### Finding the pressure at which PdTe2 (CdI2 type) has the desired lattice parameter a

At what pressure does the lattice parameter a of PdTe2 (CdI2 type) reach 4.014 Å, within 0.004 Å? This is determined by calculations with PBE in GPAW. The runs are restricted to the settings 0, 1.5, 3 and 6 GPa. Intermediate values cannot be computed.

The search begins at 0 GPa, with a result of 4.092 Å. The value obtained is too high. Physically, pressure usually shortens the lattice parameters. The search accordingly proceeds to 3 GPa, with a result of 4.049 Å. A straight line through the last two runs reaches the target at about 5.4 GPa. The nearest setting available is 6 GPa, which gives 4.014 Å. This value meets the tolerance, and no further runs are needed.

A summary of the runs, in the sequence in which they were made, is given below.

```
pressure (GPa)  a (Å)
0               4.092
3               4.049
6               4.014
```